## Which of the point defects in crystals that contain bismuth has the desired substitution energy?

One at a time, 12 point defects in crystals that contain bismuth are examined with MACE-MPA-0 in MACE to find a crystal whose substitution energy comes to 2.262 eV, within 0.200 eV. Previous calculations have established the change in volume per atom of all the candidates, which are summarised in the table below.

| candidate | crystal structure | defect | change in volume (%) |
|---|---|---|---|
| Li2NbBiO6 | R-3 | Ti-doped, cell of 40 atoms | -3.7 |
| MnBi2Se4 | C2/m | Sn-doped, cell of 28 atoms | -0.2 |
| AlGaBi2 | Cm | As-doped, cell of 24 atoms | -2.6 |
| LaTi2BiO6 | R32 | Cl-doped, cell of 30 atoms | 4.2 |
| Au4SnBi | R3 | In-doped, cell of 24 atoms | -1.4 |
| Ca4BiAs | I4mm | Ni-doped, cell of 30 atoms | 0.4 |
| NaBi | P4/mmm | Ti-doped, cell of 32 atoms | -1.2 |
| Nb3Bi | Pm-3n | Cd-doped, cell of 32 atoms | 0.0 |
| RuBiO3 | R3c | Sn-doped, cell of 30 atoms | -1.1 |
| Cs2AgBiBr6 | Fm-3m | Te-doped, cell of 30 atoms | 0.6 |
| YPtBi | half-Heusler | Si-doped, cell of 24 atoms | -2.1 |
| Bi3SbSe3 | P2_1/m | As-doped, cell of 28 atoms | 5.4 |

Previous results for point defects in crystals that contain bismuth reveal that the change in volume per atom and the substitution energy tend to rise together, those with a larger change in volume per atom mostly having a higher substitution energy. This helps to narrow the search.

Beginning with Sn-doped RuBiO3, the substitution energy is found to be 0.041 eV. The last result lies below the target, which points to a crystal with a larger change in volume per atom. Te-doped Cs2AgBiBr6, at 0.6 %, produces 2.158 eV. This crystal is therefore the one sought, and the search ends here.